## Pressure as a means of adjusting the lattice parameter b of ZrPt3Si3Ge (Pm)

Calculations with PBEsol in Quantum ESPRESSO 7.5 were used to find the pressure at which ZrPt3Si3Ge (Pm) has a lattice parameter b of 3.7939 Å, within 0.0020 Å. Calculations are available only at 0, 4, 8 and 12 GPa.

The starting point was 0 GPa, which gave 3.8233 Å.

So far the result is too high. It is known that pressure usually shortens the lattice parameters. The search therefore moves to 4 GPa. There the value is 3.8113 Å.

From the last two runs, a linear estimate puts the target at about 9.8 GPa. The run at the nearest setting, 8 GPa, yielded 3.8020 Å.

Drawing a straight line through the last two results gives about 11.5 GPa for the target. The closest setting available, 12 GPa, gave 3.7929 Å.

This meets the tolerance. In total, the search required four runs.